# Progress on a search of crystals of space group R3 by Debye temperature

We are looking for a crystal among 13 crystals of space group R3 whose Debye temperature is 457.9 K, to within 10.0 K. Each candidate is calculated with SevenNet-0 in SevenNet, one after the other. Earlier calculations already give the volume per atom for every candidate. These values are collected here.

```
candidate   volume per atom (Å³)
Zn2SiSnO6                 10.196
Mg2HfGeO6                 10.909
Al2SnPbO6                 11.262
Li2TaSbO6                 10.775
Mg2TiGeO6                 10.271
LiHf2InO6                 12.479
TaNbMoP3                  15.532
AlInO3                    11.198
Mg2SiGeSe6                22.438
HfCd2SnO6                 13.022
MgZnGeSnO6                11.054
Mg2ZrGeO6                 11.011
Hf2FeNiO6                 11.859
```

Within crystals of space group R3, earlier results link a larger volume per atom to a lower Debye temperature in most cases. This relation shapes the choice of candidates.

We started with Mg2ZrGeO6, which gives 578.2 K. The target lies lower, so we went to a crystal with a larger volume per atom: HfCd2SnO6, at 13.022 Å³, which gives 413.6 K. A straight line through the last two results puts the target at a volume per atom of about 12.481 Å³. Of the remaining candidates, LiHf2InO6 (12.479 Å³) comes nearest, and it gives 371.0 K. Here the rule of thumb fails. LiHf2InO6 moves away from the target, so more than the volume per atom matters. Since the value is too low, we picked MgZnGeSnO6, which has a smaller volume per atom of 11.054 Å³. The result is 462.8 K. With this value inside the tolerance, the search is complete and this crystal is the answer.